## Search among crystals of space group P4/mmm for a crystal with a given elastic constant C44

Calculations with PET-OMAD-S in UPET were run on one candidate at a time to find which of 11 crystals of space group P4/mmm had an elastic constant C44 of 52 GPa, within 5 GPa.

Earlier calculations had already given mean nearest-neighbour distance for every candidate. These values are listed below.

| candidate | mean nearest-neighbour distance (Å) |
|---|---|
| Zr3Pd5 | 2.78 |
| WMoO6 | 1.90 |
| NaGaTeSe | 2.84 |
| Nb2CuRu | 2.71 |
| MgZr2IN3 | 2.29 |
| Al5GaN6 | 2.02 |
| Sr2ScVO6 | 2.07 |
| Mg2PbPBr3 | 2.83 |
| Ta3Ge5 | 2.79 |
| Cs2InAuBr6 | 2.90 |
| ZrNbC2 | 2.27 |

The choice was guided by earlier results for crystals of space group P4/mmm: in most of them, a larger mean nearest-neighbour distance came with a lower elastic constant C44.

1. Starting with ZrNbC2, the result was 123 GPa.
2. The value was too high. The search moved to a larger mean nearest-neighbour distance with Zr3Pd5 (2.78 Å), which gave 47 GPa.

The target was met by Zr3Pd5, at 47 GPa, after two runs in total.